We search 12 crystals of two elements for a Young's modulus of 190.28 GPa, allowing a tolerance of 5.00 GPa. Each candidate is treated individually with MACE at the MACE-MPA-0 level. Earlier calculations provide the volume per atom for every candidate, as summarised in the following table.

| candidate | volume per atom (Å³) |
|---|---|
| Co2Cu3 (Immm) | 11.5 |
| FeGe2 (P4/mmm) | 14.5 |
| GeSe (rock salt) | 22.7 |
| NbO2 (rutile) | 12.2 |
| PdIr3 (Cu3Au type) | 14.5 |
| TaFe2 (cubic Laves) | 13.2 |
| SiGe (P3m1) | 21.7 |
| CoCu (C2/m) | 11.5 |
| Zr8O13 (R-3) | 14.6 |
| Mn2N (P-31m) | 9.8 |
| Ti2In (P6_3/mmc) | 18.5 |
| ThNi2 (P6/mmm) | 18.3 |

Earlier results for crystals of two elements show that those with a larger volume per atom mostly have a lower Young's modulus. This tendency guides the choice of candidates.

Calculation of the Young's modulus of SiGe, the first candidate, gives 113.40 GPa. The value lies below the target. The next candidate, ThNi2, has a smaller volume per atom of 18.3 Å³ and gives 31.94 GPa. For ThNi2, the value departed from the target against expectation, so the volume per atom alone does not determine the outcome. The search proceeds nonetheless. With the result too low, Co2Cu3 is selected for its smaller volume per atom (11.5 Å³). Its calculated value is 167.39 GPa. The linear estimate based on the preceding two results gives a volume per atom of roughly 10.4 Å³. We therefore calculate Mn2N (9.8 Å³), the closest remaining candidate, and obtain 193.02 GPa. This crystal is therefore the one sought, and the search ends after four runs.